I want to find, among 9 crystals of space group Pm-3n, one with a density of 3.244 g/cm³ within 0.300 g/cm³. Each candidate is calculated separately with PBE in VASP.

For every candidate the mean atomic mass is known beforehand:

```json
[
  {"candidate": "AlAs3", "mean atomic mass (u)": 62.94},
  {"candidate": "GaAs", "mean atomic mass (u)": 72.32},
  {"candidate": "Nb3Sn", "mean atomic mass (u)": 99.36},
  {"candidate": "Tl", "mean atomic mass (u)": 204.38},
  {"candidate": "GaP", "mean atomic mass (u)": 50.35},
  {"candidate": "Hg", "mean atomic mass (u)": 200.59},
  {"candidate": "GaN", "mean atomic mass (u)": 41.87},
  {"candidate": "Si3B", "mean atomic mass (u)": 23.77},
  {"candidate": "Au", "mean atomic mass (u)": 196.97}
]
```

Earlier results for crystals of space group Pm-3n show that those with a higher mean atomic mass mostly have a higher density. I use this to choose the next candidate.

1. For Nb3Sn, my first candidate, I obtain 8.776 g/cm³.
2. The value is too high, so the next candidate is Si3B, with a lower mean atomic mass of 23.77 u. It yields 3.127 g/cm³.

That matches the target of 3.244 g/cm³ within the tolerance, so I stop here.